Which of 13 crystals with the Heusler structure has a density of 12.0 g/cm³, within 0.3 g/cm³? I calculate the density one candidate at a time with PET-OMAD-S in UPET.

For guidance, here is the mean atomic mass of each candidate, known beforehand.

\begin{tabular}{lr}
\hline
candidate & mean atomic mass (u) \\
\hline
Al2RhRu & 64 \\
ZrAlCu2 & 61 \\
YAlAg2 & 83 \\
HfAlAu2 & 150 \\
MgCdAg2 & 88 \\
Al2NiRu & 53 \\
HfGaAu2 & 161 \\
Li2AgGe & 49 \\
TiGaAu2 & 128 \\
HfInAu2 & 172 \\
ZnPd2Bi & 122 \\
Sc2ZnPt & 88 \\
ScCdAg2 & 93 \\
\hline
\end{tabular}

For crystals with the Heusler structure, earlier results show mean atomic mass and density mostly rising together: a higher mean atomic mass usually means a higher density. I pick candidates accordingly.

My first run is for ScCdAg2. The density is 8.4 g/cm³.

Since the value falls short, I move to a higher mean atomic mass and choose TiGaAu2 (128 u). The result is 13.1 g/cm³.

A linear estimate places the target at about 120 u in mean atomic mass. Among the remaining crystals, ZnPd2Bi (122 u) is nearest. Its result is 11.8 g/cm³.

This crystal fits the requirement. Search complete.